At what biaxial strain in the (0001) plane does the mean nearest-neighbour distance of Al5In2Sb2As5 (R3m) reach 2.517 Å, within 0.001 Å? Calculations with PET-OMat-S in UPET answer the question. Runs were possible at a fixed set of values, namely -2, -1, 0, +1 and +2 %.

A first run at 0 % returns 2.525 Å.

A known effect guides the next step: stretching a crystal usually moves its atoms apart. The value so far is too high. So the search moves to −2 %. That run gives 2.516 Å.

That is within the tolerance, so the search ends here.